The task is to find the strain along [1-100] under uniaxial stress that brings the volume per atom of HgTe (P3_221) to 29.71 Å³ within 0.01 Å³. I use PBEsol in Quantum ESPRESSO for each run. The settings available to me are -2.25, -1.5, -0.75 and 0 %, and nothing in between.

A first run at -0.75 % yields 29.79 Å³.
So far the value is too high. From physics, stretching a crystal usually gives it more volume. I therefore continue with -1.5 %, and the result is 29.71 Å³.
This satisfies the tolerance, so no further run is needed.